# Search over pressure for a target Fermi velocity in ScSb (rock salt)

Using LDA in GPAW, we searched for the pressure that brings the Fermi velocity of ScSb (rock salt) to 7.10 ×10⁵ m/s, with a tolerance of 0.02 ×10⁵ m/s. Only the settings 0, 1.5, 3 and 4.5 GPa were available for runs, and no values between them have been computed.

At 0 GPa, the first calculation returned 6.96 ×10⁵ m/s.

After the first run, made at an extreme of the range, came out too low, the direction of the search was fixed, and the following run at 1.5 GPa produced 7.09 ×10⁵ m/s. The result matches the target of 7.10 ×10⁵ m/s within the tolerance, and with two runs made the search was finished.